We sought the biaxial strain in the (010) plane at which the density of Ga2O3 (C2/m) reaches 5.49 g/cm³, within 0.01 g/cm³. The density was calculated with GFN1-xTB in tblite. Only 0, +1, +2 and +3 % are available as settings for the runs.

The first run, at 0 %, gives 5.57 g/cm³. It is known that stretching a crystal usually lowers its density. The result so far was too high, so the next setting was +1 %. This gave 5.49 g/cm³. This lies within the tolerance, which ends the search after two runs.